Using PBEsol in VASP, the biaxial strain in the (001) plane was adjusted from run to run to bring the minimum optical phonon frequency of La3InN (Pm-3m) to 73.4 cm⁻¹, within 0.6 cm⁻¹. The available settings are limited to 0, +1.5, +3 and +4.5 %.

Run 1 is at +1.5 % and gives 77.4 cm⁻¹. Being too high, the first result leaves the direction open. A second run at +3 % returns 73.2 cm⁻¹. This is within the tolerance of the target, so the search ends here.